# Finding a crystal with a set longitudinal speed of sound among crystals that contain tellurium

Which of 10 crystals that contain tellurium had a longitudinal speed of sound of 2.98 km/s, within 0.06 km/s? We calculated one candidate after another with PET-OMat-S in UPET. The mean nearest-neighbour distance of each candidate was known from earlier calculations:

| candidate | structure | mean nearest-neighbour distance (Å) |
|---|---|---|
| MgSnTe2 | R-3m | 3.062 |
| Cd8TeSe4S3 | R3m | 2.631 |
| ZnInAsTe | R3m | 2.575 |
| Pb2TeSe | R-3m | 3.164 |
| MgTe | zinc blende | 2.820 |
| Zn4TeS3 | P3m1 | 2.389 |
| Zn2CdHgTe4 | I-4 | 2.731 |
| Mg4SnTeSe4 | R3m | 2.809 |
| Be4HgTe5 | I-4 | 2.497 |
| MgMnTe2 | P-4m2 | 2.767 |

We relied on a trend seen earlier for crystals that contain tellurium, where those with a larger mean nearest-neighbour distance mostly had a lower longitudinal speed of sound.

The first candidate was Zn2CdHgTe4, with a longitudinal speed of sound of 3.18 km/s. This was too high, so the next candidate had a larger mean nearest-neighbour distance: MgTe, at 2.820 Å. It gave 3.37 km/s. MgTe did not follow the rule of thumb, and its result moved away from the target. The mean nearest-neighbour distance was clearly not all that mattered, and we kept going. To bring the value down, we picked MgSnTe2, with a larger mean nearest-neighbour distance of 3.062 Å, and obtained 3.65 km/s. Against the rule, the result for MgSnTe2 was further from the target. Factors other than the mean nearest-neighbour distance played a part, and the search went on. Since the result was too high, we chose Pb2TeSe, with a larger mean nearest-neighbour distance of 3.164 Å. It gave 2.98 km/s. This was the crystal the search had been looking for, found after four runs.